Calculations with r2SCAN in VASP 6.6.1 were performed for one candidate at a time, to identify which of 14 crystals that contain germanium has a density of 4.388 g/cm³ within 0.300 g/cm³.

The candidates and their known values of mean atomic mass are given in the table below.

```
candidate      structure  mean atomic mass (u)
YGe2              P6/mmm                  78.1
Si2Ge5Sn           P-42m                  67.3
Ge3As4            P6_3/m                  73.9
Cu2HgGeTe4           I-4                 113.8
CaCu2GeSe4         I-42m                  69.5
SiGe                Iba2                  50.4
Ti3VSi2Ge2            Pm                  49.5
PtGe                Pnma                 133.9
W2Si3Ge             Aem2                  87.4
Cs2GeSnBr2Cl4     I4/mmm                  75.9
Mg2SiGeO6           C2/m                  24.5
Si8Ge3C5              Cm                  31.4
TiGeSnC             P3m1                  62.8
VW2Si5Ge            I4mm                  70.2
```

For crystals that contain germanium, earlier results indicate that the density tends to be higher when the mean atomic mass is higher. This was used to select the next candidate.

First, YGe2 was calculated. The result is 6.032 g/cm³. The result is too high. The next candidate, TiGeSnC, has a lower mean atomic mass (62.8 u) and gives 5.611 g/cm³. Too high. Moving to a lower mean atomic mass, the next candidate is SiGe (50.4 u), which yields 4.274 g/cm³. This crystal is the one sought, and the search ends after three runs.